This search varies the strain along [001] under uniaxial stress for ZrHf3O8 (P-42m). The target is a band gap of 4.198 eV, give or take 0.020 eV. The calculations use LDA in SIESTA. Before these calculations, the structures had been relaxed with r2SCAN. We can run at -3, -2, -1 and 0 %. No other settings are possible.

The first run, at 0 %, gives 4.283 eV. The first run at an extreme setting gave a value that was too high. This leaves settings on one side only. We therefore try -2 %. The result is 4.070 eV.

Drawing a straight line through the last two results gives about -0.8 %. The nearest setting we can use is -1 %. There the value is 4.189 eV. The result lies within the tolerance. No further runs are needed.